Calculations with r2SCAN in the unnamed code, made for one candidate at a time, are used to identify which of 15 crystals that contain aluminium has a formation energy of -0.728 eV/atom, within 0.100 eV/atom. Values of the volume per atom, taken from earlier calculations, are shown for every candidate in the table.

| candidate | structure | volume per atom (Å³) |
|---|---|---|
| Al2O3 | Cmcm | 8.17 |
| BaZrAl2O6 | R32 | 10.85 |
| Al6NiCuPt2 | P3m1 | 15.09 |
| Al2AsP | P-6m2 | 17.00 |
| AlCoCuRu | P4mm | 12.26 |
| TiAl4Cu | I4/mmm | 18.47 |
| Sc2AlGaN4 | I-4 | 12.58 |
| Li3AlGa2O6 | Cm | 10.49 |
| Al3RhRu2 | P4/mmm | 13.23 |
| AlP | P4_2/mnm | 21.50 |
| MgAlGaO4 | Cm | 9.79 |
| AlInPt6 | P4/mmm | 15.45 |
| ScAlO3 | R-3c | 9.42 |
| AlIn2AsP2 | Cm | 24.65 |
| AlAs | NiAs type | 18.08 |

Guided by earlier results for crystals that contain aluminium, in which a larger volume per atom mostly came with a higher formation energy, the search picks its candidates accordingly. Calculation begins with ScAlO3, which gives -3.483 eV/atom. Since the result falls short of the target, the next candidate is AlP, with a larger volume per atom of 21.50 Å³. Its result is -0.676 eV/atom. The search concludes with AlP, whose value of -0.676 eV/atom meets the target.